For HfSnO4 (Cmmm), the strain along [010] under uniaxial stress giving a minimum optical phonon frequency of 87.5 cm⁻¹ (within 1.0 cm⁻¹) is determined by LDA calculations in SIESTA. Only the settings -1.5, -1, -0.5 and 0 % are accessible to the calculations.

Starting at 0 %, the result is 101.2 cm⁻¹. With the value of the first run too high at the extreme setting, the search can proceed in one direction only. It continues with -0.5 %, giving 93.2 cm⁻¹.

A linear estimate from the last two runs gives about -0.86 %. The closest setting available is -1 %, which yields 87.3 cm⁻¹. This lies within the tolerance, and the search is complete.